## The share of S replaced by Te at which GaIn3Se3S (P3m1) reaches a given lattice parameter a

We look for the share of S replaced by Te that brings the lattice parameter a of GaIn3Se3S (P3m1) to 3.9578 Å. A deviation of 0.0060 Å is allowed. The method is PBE+D3(BJ), in VASP. The available settings are 0, 33.3, 66.7 and 100 %, and no others.

The first run is at 66.7 %. It gives 3.9980 Å.

This is too high. One run does not show which way to go. So a second run is made at 33.3 %. It gives 3.9589 Å.

This is within the tolerance. The search ends.